We search for the biaxial strain in the (110) plane that brings the volume per atom of Zr3Au (Pm-3n) to 20.70 Å³ ± 0.03 Å³, using r2SCAN in VASP. Calculations are available only at -3, -2, -1 and 0 %.

The search begins at 0 %, with a result of 20.91 Å³.

The current value is too high. It is known that stretching a crystal usually gives it more volume. Accordingly, -2 % comes next and yields 20.47 Å³.

A linear estimate from the last two points gives about -1.0 %. The closest setting available, -1 %, gives 20.70 Å³.

That matches the target of 20.70 Å³ within the tolerance, and the search stops here.